# Setting the density of ZnPtTeSe (P4/mmm) through the choice of strain along [110] under uniaxial stress

We seek the strain along [110] under uniaxial stress at which the density of ZnPtTeSe (P4/mmm) reaches 9.72 g/cm³ within 0.01 g/cm³, using calculations with PBEsol in the unnamed code. Computations were restricted to -2.4, -1.2, 0, +1.2 and +2.4 %.

We start at 0 %, which gives 9.79 g/cm³.
Because stretching a crystal usually lowers its density, a value that is too high calls for +1.2 %. This gives 9.72 g/cm³.
This lies within tolerance, so the search stops after two runs.